This memo tracks a search on SiGeSnN4 (Cm). The biaxial strain in the (001) plane is varied until the density is 6.30 g/cm³ within 0.01 g/cm³. All runs use PBEsol in VASP. The calculations cover -1, -0.5, 0, +0.5 and +1 %. No other settings are available.

Start at 0 %. Result: 6.25 g/cm³.

The last result was too low. The next step follows because stretching a crystal usually lowers its density. It is -0.5 %, which gives 6.30 g/cm³.

That meets the target of 6.30 g/cm³ within the tolerance. No further runs are needed.